For CdO (rock salt), the share of O replaced by S was sought at which the bulk modulus equalled 81 GPa to within 3 GPa. The bulk modulus was calculated with r2SCAN using the unnamed code. No settings other than 0, 25, 50, 75 and 100 % could be used for the runs.

The search began at 75 %, where the result was 91 GPa. The result exceeded the target. With only one run, the direction of change was not yet known, so a further run was made at 25 %, which gave 121 GPa.

A linear estimate put the target at approximately 92 %. The closest setting that could be used was 100 %, where the result was 82 GPa. The value was within the tolerance, so the search concluded after three runs.